# Adjusting the strain along [111] under uniaxial stress to reach a required density of Fe4Co3Ni (Im-3m)

The aim is to find the strain along [111] under uniaxial stress that brings the density of Fe4Co3Ni (Im-3m) to 8.231 g/cm³, with a tolerance of 0.009 g/cm³. Runs were done with PBE in VASP. Calculations can be carried out at -2, -1, 0, +1 and +2 % only.

The first run, at 0 %, gives 8.300 g/cm³. The value so far is too high. Since stretching a crystal usually lowers its density, the next run uses +2 %, which gives 8.212 g/cm³. The target is bracketed by 0 % and +2 %. At +1 %, which lies between them, 8.256 g/cm³ is obtained. No setting was found that meets the tolerance. The target of 8.231 g/cm³ lies between the results for the neighbouring settings +1 % and +2 %, but neither result falls within tolerance. The closest is +2 %, with 8.212 g/cm³. A straight line between the two results reaches the target at about +1.6 %.

Each of the runs discussed above is collected in the table that follows, ordered as they were run.

| strain (%) | density (g/cm³) |
|---|---|
| 0 | 8.300 |
| 2 | 8.212 |
| 1 | 8.256 |